This search goes through 10 point defects in crystals that contain lead looking for a change in volume per atom of 3.9 %, within 0.3 %. We run rev-vdW-DF2 in Quantum ESPRESSO on one candidate at a time.

For each candidate, the distance to the site's neighbours is known from calculations done before. The values are:

| candidate | crystal structure | defect | mean distance to neighbours (Å) |
|---|---|---|---|
| ZnPbS2 | R3m | Br-doped, cell of 28 atoms | 2.72 |
| PbSe | rock salt | 12.5% I | 3.26 |
| TiPbSe3 | R3m | 25% Nb | 2.63 |
| Sn5PbO6 | P4mm | 20% Bi | 2.28 |
| Pb2SeS | P4mm | Sb-doped, cell of 32 atoms | 2.95 |
| CdPbSeS | P3m1 | Tl-doped, cell of 36 atoms | 2.97 |
| MgPb2O3 | P4mm | 16.7% As | 2.89 |
| PbO | P4/nmm | Sn-doped, cell of 32 atoms | 2.22 |
| Pb4Se3S | Pmm2 | 16.7% I | 3.23 |
| ZnPb2O3 | P4mm | 25% Tl | 2.45 |

For point defects in crystals that contain lead, past results suggest that a larger change in volume per atom usually comes with a larger distance to the site's neighbours. We pick candidates with that in mind. Starting with Tl-doped CdPbSeS, we get a change in volume per atom of 0.8 %. Too low. Going to a larger distance to the site's neighbours, we tried PbSe with 12.5% I (3.26 Å) and got 3.9 %. With that, we have found the crystal we wanted, and no further candidates need checking.